The thickness of a film with (11-20) faces giving an electron affinity of 3.658 eV ± 0.010 eV for GaAlN2 (P3m1) is sought. Runs are made with PBE in Quantum ESPRESSO 7.5. Calculations can be carried out at 4.8, 6.3, 7.9 and 9.5 Å and at no other settings.

The first run is made at 9.5 Å. Result: 3.568 eV. With the first value too low and the first setting already at the edge of the range, all remaining candidates lie on one side. The run at 6.3 Å followed, giving 3.659 eV. The result lies within the tolerance of the target, so the search was ended after two runs.